# The density of crystals that contain tantalum and the search for a prescribed value

One of 9 crystals that contain tantalum with a density of 6.42 g/cm³, within a tolerance of 0.20 g/cm³, is sought. The candidates are calculated in turn with SevenNet-l3i5, using SevenNet. The following table gives the mean atomic mass of the candidates, which is available before any calculation is made.

```
candidate	mean atomic mass (u)
Ta2NbPO10 (Pmm2)	46.13
TaCu2BrN2 (P-6m2)	69.33
TaAlPb2O6 (P4/mmm)	71.83
Ta2Al3C4 (P6_3/mmc)	54.54
Ta2NbN3 (P3)	82.80
LaScTa2O8 (I-4)	56.15
Ti3Ta3Al2C4 (P3m1)	65.70
HfTa2Nb2N5 (I4mm)	79.62
Hf2Ta3WC6 (C2)	96.31
```

The choice is guided by a trend seen in earlier results for crystals that contain tantalum: among them, a higher mean atomic mass mostly goes with a higher density. The calculation is first performed for Ti3Ta3Al2C4, yielding a density of 8.30 g/cm³. Since the value exceeds the target, a candidate with a lower mean atomic mass is chosen, namely Ta2Al3C4 (54.54 u). The calculation yields 7.99 g/cm³. To lower the result, a crystal with a lower mean atomic mass is required, and Ta2NbPO10, with 46.13 u, is selected. It gives 6.42 g/cm³. The result lies within the tolerance of the target, so this is the crystal that was looked for, and the search is concluded after three runs.